I wanted one of 13 crystals that contain beryllium with a density of 0.49 g/cm³, within 0.10 g/cm³. The candidates were calculated one by one with PBE in the unnamed plane-wave code. The mean atomic mass is already known for every candidate:

```
candidate,structure,mean atomic mass (u)
Be6S,P4/mmm,12
Be4Te,P6/mmm,33
BeSe2,F-43m,56
Sr2Be,cubic Laves,61
BeH2,R-3m,4
EuBe4,Pm-3m,38
Be2NiH,P4/mmm,19
ZnBe5Se6,P3m1,49
MgBeI4,P4_2/mmc,90
BeS,rock salt,21
Na2Be,P6/mmm,18
ZnBe3Te4,P-4m2,75
NaBeF3,Pmc2_1,18
```

For crystals that contain beryllium, earlier results suggest that those with a higher mean atomic mass mostly have a higher density too. That helps narrow down which candidate to try.

NaBeF3 comes first, at 1.98 g/cm³. That's too high, so next is a crystal with a lower mean atomic mass: BeH2, at 4 u. It gives 0.54 g/cm³. This crystal fits 0.49 g/cm³, which means the search is over after two runs.